Which of 11 crystals of two elements has a density of states near the Fermi level of 0.454 states/eV per atom, within 0.030 states/eV per atom? The density of states near the Fermi level is calculated with PBE in CP2K, one candidate at a time.

Previous work has computed the mean nearest-neighbour distance for each candidate. The table collects these values.

```
candidate     structure  mean nearest-neighbour distance (Å)
TiGe2              Fddd                               2.6491
PtPb          NiAs type                               2.8440
PdSi               Pnma                               2.4569
Zr2Si            I4/mcm                               2.7695
InS           rock salt                               2.8497
W4Mo               C2/m                               2.7460
NbAg             P4/nmm                               2.8079
IrO2           fluorite                               2.1415
Ge3C                R3m                               2.1536
Ta2Ni      antifluorite                               2.5746
Si3Sn5             P3m1                               2.6634
```

Earlier results for crystals of two elements show a pattern. Those with a larger mean nearest-neighbour distance mostly have a higher density of states near the Fermi level. That helps steer the search.

The first calculation is for PdSi. It yields 0.287 states/eV per atom. The result is too low. The next pick is TiGe2, with a larger mean nearest-neighbour distance of 2.6491 Å. It returns 0.373 states/eV per atom. A linear estimate from the last two results points to a mean nearest-neighbour distance near 2.8301 Å. The closest remaining candidate is PtPb, with 2.8440 Å. Its result is 0.518 states/eV per atom. Following a straight line through the last two points leads to a mean nearest-neighbour distance of about 2.7580 Å. Among the remaining crystals, Zr2Si is closest, at 2.7695 Å. It yields 0.497 states/eV per atom. This is above the target. A candidate with a smaller mean nearest-neighbour distance should help, and W4Mo has one, at 2.7460 Å. Its result is 0.479 states/eV per atom. This crystal matches 0.454 states/eV per atom closely enough. The search is over.